The task: among 13 crystals of two elements, find one with a density of 1.889 g/cm³, within 0.300 g/cm³. Each candidate is calculated in turn with r2SCAN in GPAW 26.7.0.

The mean atomic mass of each candidate is already known:

| candidate | mean atomic mass (u) |
|---|---|
| CoH (rock salt) | 30 |
| Mo2N (R-3m) | 69 |
| AlCu3 (Fm-3m) | 54 |
| Au5Sn (R32) | 184 |
| SrSi2 (R-3m) | 48 |
| AlMo2 (I4/mmm) | 73 |
| TeO2 (P4_32_12) | 53 |
| MnBi (NiAs type) | 132 |
| HfO2 (P4_2/nmc) | 70 |
| Ga3Fe (P4_2/mnm) | 66 |
| CoS2 (Pa-3) | 41 |
| Li2S (antifluorite) | 15 |
| NaB (P6_3/mmc) | 17 |

For crystals of two elements, earlier results help. When the mean atomic mass is higher, the density is mostly higher as well. The choice follows this trend. The first candidate is AlCu3. Its density comes out at 7.440 g/cm³. The value is above the target. Next is Li2S, with a lower mean atomic mass of 15 u. It gives 1.636 g/cm³. It meets the tolerance. This crystal is the answer, found after two runs.